There are 13 films that contain indium to choose from. We look for one with a work function of 4.44 eV, within 0.05 eV. The work function is calculated with PBE in VASP 6.6.1, one candidate at a time. The table below lists the mean nearest-neighbour distance of each candidate from earlier calculations.

```
candidate      crystal structure                     film  mean nearest-neighbour distance (Å)
InNi3(111)            Cu3Au type                    8.6 Å                                 2.55
InAg2(11-20)                R-3m                    4.7 Å                                 2.85
AlIn2(001)                     –  14 Å, Al at the surface                                 3.20
Lu2In3N5(001)               Immm                    8.3 Å                                 2.30
SrIn2Pt(001)                Cmcm                   16.0 Å                                 2.89
LiInCdNi(110)              F-43m                    6.8 Å                                 2.72
NaIn2(10-11)              P6/mmm                   13.8 Å                                 3.12
InAu(110)                 P4/mmm                    8.0 Å                                 2.98
AlIn2As3(001)                  –   8 Å, In at the surface                                 2.65
InHg3(100)                  Pmmn                    5.7 Å                                 3.26
InS(010)                    Pnnm                   16.0 Å                                 2.57
GaInPt(110)         half-Heusler                    4.4 Å                                 2.58
Li3In(110)                 Fm-3m                    7.0 Å                                 2.76
```

For films that contain indium, earlier results link two properties. A larger mean nearest-neighbour distance mostly comes with a smaller work function. We pick candidates with this in mind.

1. First comes Li3In(110). The calculated work function is 3.44 eV.
2. Too low. We move to a smaller mean nearest-neighbour distance and choose Lu2In3N5(001) (2.30 Å). The result is 4.66 eV.
3. This is too high. So we pick a crystal with a larger mean nearest-neighbour distance: InNi3(111), with 2.55 Å. It gives 4.58 eV.
4. We are above the target. Next is AlIn2As3(001), with a larger mean nearest-neighbour distance of 2.65 Å. Its result is 4.21 eV.
5. A straight line through the last two results puts the target at a mean nearest-neighbour distance of about 2.59 Å. Of the remaining candidates, GaInPt(110) comes nearest, with 2.58 Å. It gives 4.06 eV.
6. The result for GaInPt(110) moved away from the target. This goes against the rule of thumb. So the mean nearest-neighbour distance is not all that counts. We continue the search. We are below the target. Next is InS(010), with a smaller mean nearest-neighbour distance of 2.57 Å. Its result is 4.42 eV.

With 4.42 eV, InS(010) hits the target. The search ends after six runs.